For Co5Re3 (Pmm2), the biaxial strain in the (010) plane is varied until the density equals 13.80 g/cm³ within 0.04 g/cm³. Each run uses PET-OMat-S in UPET. The settings at which a run can be performed are -2.4, -1.2, 0, +1.2 and +2.4 %, and no intermediate values are available.

The search starts at -1.2 %, which gives 14.36 g/cm³. So far the result is too high. It is known that stretching a crystal usually lowers its density. The next setting is therefore 0 %, and it yields 14.14 g/cm³. A straight line through the last two runs reaches the target at about +1.9 %. The nearest available setting is +2.4 %, which gives 13.77 g/cm³. With this result inside the tolerance of the target, the search is complete.

The table below lists all runs described above in the order in which they were carried out.

```
strain (%)	density (g/cm³)
-1.2	14.36
0	14.14
2.4	13.77
```